We want the pressure that brings the lattice parameter c of HfV4Se5S5 (P3m1) to 27.7496 Å, allowing 0.0800 Å either way. Calculations with PBE+D3(BJ) in GPAW settle this. The workflow supports runs at 0, 1, 2 and 4 GPa and at no other settings.

Our first run is at 2 GPa and gives 28.0003 Å.

With the value too high at this point, the physics helps: pressure usually shortens the lattice parameters. Following that, the next setting is 4 GPa, which gave 27.5999 Å.

No available setting meets the target. The neighbouring settings 2 GPa and 4 GPa bracket 27.7496 Å, yet both miss the tolerance. Of the two, 4 GPa comes closest at 27.5999 Å, and linear interpolation puts the target at about 3.3 GPa.